For Ti4CN3 (Pmmm), the question is which pressure gives a lattice parameter c of 11.915 Å, within 0.008 Å. Calculations with PBEsol, run in the unnamed plane-wave code, are used to answer it. For this question, results exist at 0, 3, 6, 9 and 12 GPa only.

We begin at 0 GPa, where the calculation gives 11.959 Å. Because pressure usually shortens the lattice parameters, a result that is too high tells us which side to search on. The next run uses 6 GPa and gives 11.881 Å. A straight line through the last two runs reaches the target at about 3.4 GPa. The nearest available setting is 3 GPa, which gives 11.919 Å. That result is close enough to the target of 11.915 Å, and no further runs are needed.